# Setting the lattice parameter a of LaFeAsO (P4/nmm) through the pressure

The task was to find, by calculation with PBEsol in Quantum ESPRESSO, the pressure at which LaFeAsO (P4/nmm) has a lattice parameter a of 3.95 Å within 0.01 Å. Keep in mind that we can run it at 0, 4, 8, 12 and 16 GPa, and at no other setting.

Starting at 0 GPa, the result was 3.97 Å. The value so far is too high. Since pressure usually shortens the lattice parameters, the next setting belongs on the side that corrects this, so I tried 4 GPa, which gives 3.94 Å. That meets the target within the tolerance, so there was no need to go further. In all, the search used two runs.